Screening films with (110) faces for a target electron affinity

The electron affinity is to be calculated, candidate by candidate, for 11 films with (110) faces until one matches 4.4 eV within 0.1 eV. All runs use PBEsol in VASP 6.6.1. For each candidate, the band gap is known from earlier calculations and is listed below.

```
candidate        crystal structure                    film  band gap (eV)
SrTe(110)                rock salt                  14.0 Å           1.43
GaP(110)               zinc blende                   7.7 Å           1.11
SnSeS(110)                    Imma                   8.0 Å           0.67
Ca2Ti2MnO8(110)               C2/m                  15.6 Å           1.73
AgInTe2(110)                 I-42d                   9.1 Å           1.05
SiCO4(110)                  C222_1                   4.4 Å           6.29
BaSrTe2(110)                     –  9 Å, Ba at the surface           1.46
AlGaInP3(110)               C222_1                  15.9 Å           0.70
CuSi2N3(110)                Cmc2_1                   9.5 Å           2.19
SrS(110)                 rock salt                  16.9 Å           1.93
Sn(110)                    diamond         9.3 Å, H-capped           0.53
```

Among films with (110) faces, previous calculations indicate that those with a larger band gap tend to have a smaller electron affinity. The search uses this trend.

1. The search begins with SnSeS(110). Its calculated electron affinity is 5.1 eV.
2. Too high: the next candidate needs a larger band gap. Ca2Ti2MnO8(110), at 1.73 eV, yields 3.7 eV.
3. From a straight line through the latest two points, the target corresponds to a band gap of about 1.20 eV. We calculate GaP(110) (1.11 eV), the closest match, and obtain 4.2 eV.
4. Linear estimation gives a band gap of about 0.86 eV for the target. Among the candidates left, AlGaInP3(110) lies nearest at 0.70 eV, and its result is 4.4 eV.

No further candidates need to be examined, since this crystal meets the tolerance.